At which biaxial strain in the (010) plane does the mean nearest-neighbour distance of PdPt3Si4 (Pm) reach 2.443 Å, within 0.001 Å? MACE-MPA-0 calculations in MACE 0.3.16 answer this. Only the settings -2, -1, 0, +1 and +2 % can be computed.

A first calculation at 0 % returns 2.433 Å. The current value is too low, and stretching a crystal usually moves its atoms apart. This points to +2 % as the next setting. It gives 2.443 Å. That result meets the target of 2.443 Å within the tolerance. The search stops after two runs.